**Tuning the strain normal to the plane of HfS2 (CdI2 type): a search over biaxial strain in the (0001) plane**

Runs with PET-OMat-S+D3(BJ) in UPET are used to determine the biaxial strain in the (0001) plane at which HfS2 (CdI2 type) has a strain normal to the plane of 0.77 %, within 0.09 %. Results can only be obtained for -2, -1, +1 and +2 %.

A first run at +1 % yields −0.45 %. At this stage the result is too low. It is known that a crystal that is stretched in a plane usually gets thinner across it, so the search moved to −2 %, which gave 0.81 %. The result is within the tolerance, and no further runs are needed. By interpolation, a value of exactly 0.77 % corresponds to about −1.90 %.